# Searching crystals that contain phosphorus for a chosen minimum optical phonon frequency

Among 14 crystals that contain phosphorus, we calculate the minimum optical phonon frequency of one candidate at a time with SevenNet-l3i5 in SevenNet, looking for one within 4 cm⁻¹ of 50 cm⁻¹. From previous calculations, the candidates have these values of bulk modulus:

| candidate | bulk modulus (GPa) |
|---|---|
| InTlP2 (R3m) | 44.5 |
| AlB5P6 (Cm) | 166.3 |
| AlIn5P6 (Cm) | 62.7 |
| BaPd2AsP (P4mm) | 59.7 |
| MgSnP2 (P3m1) | 49.1 |
| Ga4In4As3P5 (Cm) | 59.0 |
| Mn3Ni3BiP2 (P-6) | 104.9 |
| Nb4BPTe2 (P-3m1) | 131.1 |
| Ba2Sr2P2O (I4/mmm) | 45.3 |
| Li6AsPO8 (P23) | 63.4 |
| ZnSnAsP (I2_12_12_1) | 58.8 |
| CdGeAsP (R3m) | 45.8 |
| In5As2P3 (R3m) | 53.3 |
| MnNiP2 (P-3m1) | 161.1 |

Among crystals that contain phosphorus, a higher bulk modulus has mostly gone together with a higher minimum optical phonon frequency in earlier results. That helps decide which candidate to try.

1. We start with Li6AsPO8, which comes out at 86 cm⁻¹.
2. That is too high, so the next pick has a lower bulk modulus: InTlP2, at 44.5 GPa. It gives 52 cm⁻¹.

This crystal fits the target of 50 cm⁻¹, and the search ends here.